### Searching point defects in crystals that contain nitrogen for a target change in volume per atom

Target: a change in volume per atom of 2.364 % ± 0.200 %, among 15 point defects in crystals that contain nitrogen. Each change in volume per atom is calculated individually with PET-MAD-S 1.6 in UPET 0.3.1. The distance to the site's neighbours of each candidate is known from earlier calculations:

```
candidate  crystal structure                                                              defect  mean distance to neighbours (Å)
TiTaNb4N6               P3m1                                                             5.56% C                             2.20
Zr2HfTiN4               Pmm2                                                            12.5% Bi                             2.37
AlBN2                   P3m1  Zn-doped, −1% biaxial strain in the (0001) plane, cell of 36 atoms                             1.97
Sn3P2N2               P2_1/m                                           S-doped, cell of 28 atoms                             2.86
GaInN2                    Cm                                          Si-doped, cell of 36 atoms                             1.81
Ti2Nb2CN3             I4/mmm                                          Ta-doped, cell of 32 atoms                             2.16
TaWMoN3                 P3m1                                          Bi-doped, cell of 24 atoms                             2.47
P3N5                    Imm2                                          Si-doped, cell of 32 atoms                             1.79
YSc6N7                  C2/m                                                             7.14% S                             2.46
YSc2In2N5                R3m                                          Ti-doped, cell of 40 atoms                             2.20
TaNbCN                  Pmm2                                                             12.5% O                             2.28
CaPdBN                P4/nmm                                           O-doped, cell of 32 atoms                             1.37
NbMoCN                  P3m1                                           P-doped, cell of 36 atoms                             2.41
NbN                  WC type                                           C-doped, cell of 36 atoms                             2.23
TiMo3CN3                P3m1                                                               25% F                             2.44
```

In earlier results for point defects in crystals that contain nitrogen, the change in volume per atom is mostly larger where the distance to the site's neighbours is larger. The search relies on this within these crystals. The search begins with TiMo3CN3 with 25% F, whose change in volume per atom is 5.279 %. That is too high, so a crystal with a smaller distance to the site's neighbours comes next: Zn-doped AlBN2, with a distance to the site's neighbours of 1.97 Å. It gives 1.136 %. A straight line through the two latest results suggests a distance to the site's neighbours of about 2.11 Å. The next run is for Ta-doped Ti2Nb2CN3, at 2.16 Å, and gives -0.084 %. Contrary to the rule of thumb, Ta-doped Ti2Nb2CN3 moved the result away from the target. The distance to the site's neighbours alone does not decide. Since the value is too low, we choose P-doped NbMoCN, whose distance to the site's neighbours is larger at 2.41 Å. The result is 2.313 %. With this result, the sought crystal is found and the search is complete.